**Finding the biaxial strain in the (001) plane at which SiGe (P2_1/m) reaches a target maximum zone-centre phonon frequency without LO shift**

The task is to bring the maximum zone-centre phonon frequency without LO shift of SiGe (P2_1/m) to 491.8 cm⁻¹, within 0.4 cm⁻¹, by changing the biaxial strain in the (001) plane. Each run is a PBEsol calculation in GPAW 26.7.0. Only a fixed set of settings can be used. These are -2, -1, 0, +1 and +2 %.

We start at +2 %. The result is 472.0 cm⁻¹. We started at an extreme setting. The value there is too low. This leaves settings on one side only. Next comes +1 %, with a result of 478.3 cm⁻¹. By a straight line through the last two runs, the target lies near -1.1 %. The nearest setting is -1 %. It yields 490.4 cm⁻¹. The last step went the right way, but not far enough. So we go on to -2 %. It gives 492.6 cm⁻¹. There is no setting between -2 % and -1 %. The target, 491.8 cm⁻¹, falls between their results, but neither is close enough. The best we can do is -2 %, which gives 492.6 cm⁻¹. If the value changed linearly between the two, it would reach the target at about -1.6 %.